For Cd2TeSe (P-4m2), the biaxial strain in the (001) plane was sought at which the band gap equalled 0.275 eV to within 0.006 eV. All runs used PW91 in Quantum ESPRESSO. Only the settings -4.5, -3, -1.5 and 0 % were available for runs.

The first run, at 0 %, gave 0.346 eV.

Since the first run was already at the limit of the range and gave too high a value, the remaining settings all lay in one direction. -1.5 % was selected next. Result: 0.316 eV.

A straight line through the last two runs reached the target at about -3.6 %. The nearest available setting was -3 %, which gave 0.279 eV.

This was within the tolerance, and the search ended after three runs.